We seek the biaxial strain in the (0001) plane at which SiO2 (P3_221) has a minimum direct gap of 7.87 eV, to within 0.01 eV, and we use HSE06@PBE in GPAW to find it. Before these calculations, we relax the crystal structures with PBEsol. Our calculations admit no settings other than -1, 0, +1 and +2 %.

The first run, at +1 %, gives 7.93 eV.

We are above the target but cannot yet tell which way to move, so we calculate at +2 % as well. This gives 7.88 eV. The value falls within the tolerance, which concludes the search.